### AlBiO3 (R3c): setting the volume per atom by adjusting the biaxial strain in the (0001) plane

The aim was a volume per atom of 10.619 Å³ for AlBiO3 (R3c), within 0.020 Å³, by adjusting the biaxial strain in the (0001) plane. All runs were PET-OMAD-S+D3(BJ) calculations in UPET 0.3.1. Bear in mind that the only settings available for runs are -2.25, -1.5, -0.75 and 0 %.

A first calculation at −2.25 % came out at 10.373 Å³.

So far the value had come out too low. As stretching a crystal usually gives it more volume, the sensible next step was −0.75 %, and that run gave 10.608 Å³.

That falls within the tolerance, so no further runs were needed.